### Tuning the strain normal to the plane of Ti2SeS (Imm2) by biaxial strain in the (100) plane

Target: a strain normal to the plane of -0.446 % ± 0.100 % for Ti2SeS (Imm2). Parameter varied: biaxial strain in the (100) plane. Method: PET-OMAD-S, UPET 0.3.1. No setting other than -1.5, -0.75, +0.75 and +1.5 % can be used in the runs.

Starting at +1.5 %, the calculation yields -0.986 %. The current result is too low. It is known that a crystal that is stretched in a plane usually gets thinner across it, so the search moves to +0.75 %, where the value is -0.512 %. The value is within the tolerance, which ends the search after two runs.